The aim is to find the strain along [1-100] under uniaxial stress that brings the transverse strain of AlBP2 (P3m1) to -0.3 %, to within 0.1 %. Calculations use PET-OMat-S in UPET. Any run has to use one of -3, -1.5, +1.5 and +3 %.

First, at -1.5 %: 0.3 %. It is known that a crystal that is stretched in one direction usually shrinks across it. As the current value is too high, the search moves to +1.5 % and obtains -0.2 %. With -0.2 % at +1.5 %, the target of -0.3 % is met after two runs.